From a set of 11 films that contain indium, a crystal with a surface energy of 1.5 J/m², allowing a deviation of 0.1 J/m², is to be found. Each candidate is calculated individually in VASP 6.6.1 at the PBEsol level.

Below, each candidate is listed with its mean nearest-neighbour distance from earlier calculations.

```
candidate           crystal structure    film  mean nearest-neighbour distance (Å)
In3Ru(001)                   P4_2/mnm   7.2 Å                                 2.66
AlIn2SbP2(100)                   Imm2   4.2 Å                                 2.45
In2AuSn2(010)                    Fmm2   7.3 Å                                 3.02
Ga2In2SbAs3(11-20)                R3m   6.4 Å                                 2.54
GaIn3Bi4(001)                   I-42m  14.7 Å                                 2.98
Ga5InAs6(10-10)                  P31m   6.1 Å                                 2.45
Al2In3As3P2(11-20)                R3m   8.3 Å                                 2.45
InBAsP(100)                    Pmn2_1   3.7 Å                                 2.07
GaInN2(010)                        Cm  15.1 Å                                 1.97
Sc4InN5(110)                   I4/mmm   4.5 Å                                 2.14
GaInTe2(11-20)                   R-3m   8.4 Å                                 2.79
```

In earlier results for films that contain indium, the surface energy is mostly lower when the mean nearest-neighbour distance is larger. The selection of candidates is based on this. For AlIn2SbP2(100), the first candidate, the calculated surface energy is 0.5 J/m². A smaller mean nearest-neighbour distance is sought in the next candidate because the last result lies below the target. This leads to GaInN2(010), with 1.97 Å, which gives 1.6 J/m². The search is complete after two runs: GaInN2(010) gives 1.6 J/m², which meets the target of 1.5 J/m².